### A target surface energy and where to find it among films that contain tungsten

The goal is a surface energy of 2.5 J/m², within 0.1 J/m², found among 10 films that contain tungsten. The surface energy of each candidate is calculated in turn with r2SCAN in the unnamed code.

Earlier calculations give the mean nearest-neighbour distance for each candidate:

\begin{tabular}{lrrr}
\hline
candidate & crystal structure & film & mean nearest-neighbour distance (Å) \\
\hline
WN(11-20) & WC type & 5.7 Å & 2.10 \\
W2MoSi4Ge2(100) & Fmm2 & 4.6 Å & 2.55 \\
RuWN(100) & P4/nmm & 4.2 Å & 2.00 \\
WO3(100) & P4/ncc & 13.1 Å & 1.79 \\
HfWN2(11-20) & P-6m2 & 4.4 Å & 2.09 \\
TaW6(010) & Fmmm & 11.2 Å & 2.71 \\
Al5W(10-10) & P6\_322 & 8.5 Å & 2.65 \\
WO2(110) & P4\_2/mnm & 3.5 Å & 1.96 \\
TiWO4(100) & Pmma & 5.9 Å & 1.86 \\
WMo(010) & Cmmm & 9.0 Å & 2.67 \\
\hline
\end{tabular}

In earlier results for films that contain tungsten, the surface energy was mostly higher where the mean nearest-neighbour distance was larger. This helps decide which candidate to try. For TaW6(010), the first candidate, the calculation gives 3.4 J/m². The result is too high. We move to WN(11-20), whose mean nearest-neighbour distance is smaller at 2.10 Å, and get 1.8 J/m². The last result sits below the target. Next comes W2MoSi4Ge2(100), with its larger mean nearest-neighbour distance of 2.55 Å, and it gives 2.0 J/m². That is too low, so next is a crystal with a larger mean nearest-neighbour distance. This is WMo(010), at 2.67 Å, and it gives 3.3 J/m². By a linear estimate, the target needs a mean nearest-neighbour distance of about 2.60 Å. Among the remaining crystals, Al5W(10-10) is closest at 2.65 Å. Its result is 2.2 J/m². The search stops here without a match. Going by the results so far and the rule behind the search, the crystal we want should have a mean nearest-neighbour distance between 2.65 Å and 2.67 Å, but none of the untried candidates falls in that range. The closest result was for Al5W(10-10), at 2.2 J/m².